We search for the biaxial strain in the (10-10) plane that brings the strain normal to the plane of HfTiVN3 (P3m1) to -0.60 %, within 0.10 %, using PBEsol calculations in VASP. Runs can be made at -1.6, -0.8, +0.8 and +1.6 % and at no other settings.

We start at -0.8 % and obtain 0.61 %. As the value is too high and a crystal that is stretched in a plane usually gets thinner across it, the next run uses +1.6 %. The result is -1.13 %. A straight line through the last two runs reaches the target at about +0.87 %. The nearest available setting, +0.8 %, gives -0.57 %. The result meets the target of -0.60 % within tolerance, so the search stops here, after three runs.